The volume per atom of Cs2PbO3 (Cmc2_1) depends on the strain along [001] under uniaxial stress. We look for the strain along [001] under uniaxial stress at which it equals 23.74 Å³, within 0.02 Å³. All runs use PBE in GPAW 26.7.0. Runs are possible only at the settings -1, 0, +1 and +2 %.

At 0 %, the calculation gives 23.61 Å³. Physics helps here: stretching a crystal usually gives it more volume. The current value is too low. So we move to +2 %. Its result is 23.87 Å³. From the last two points, a straight line predicts the target at roughly +1.0 %. We choose +1 %, which is closest. The result is 23.74 Å³. The tolerance is met. The search took three runs.

Here are all the runs in a single table. The rows follow the sequence of the work.

```
strain (%)  volume per atom (Å³)
0                          23.61
2                          23.87
1                          23.74
```